Aim of this series: the biaxial strain in its plane giving ZnSnBr6 (single layer) a mean nearest-neighbour distance of 2.6350 Å within 0.0020 Å, found from runs with PBEsol in VASP 6.6.1. Runs were possible only at 0, +1, +2 and +4 %.

Started at 0 %. Result: 2.6037 Å. Result too low. Because stretching a crystal usually moves its atoms apart, the search moved to +2 %, which returned 2.6183 Å. From a straight line through the last two points, the target lay at about +4.3 %. At +4 %, the nearest available setting, the result was 2.6353 Å. The result lay within the tolerance, so the search stopped there.